CdSO4 (Pmn2_1): determination of the biaxial strain in the (100) plane required for a specified density

The aim is to establish, by PBE calculations in VASP 6.6.1, the biaxial strain in the (100) plane at which the density of CdSO4 (Pmn2_1) equals 4.42 g/cm³ to within 0.01 g/cm³. The settings that can be calculated are 0, +1, +2 and +3 %. Values in between cannot be run.

At +1 % the result is 4.37 g/cm³.

It is known that stretching a crystal usually lowers its density. As the present value is too low, the next run uses 0 %, which returns 4.43 g/cm³.

This is within tolerance of the target, so the search ends after two runs.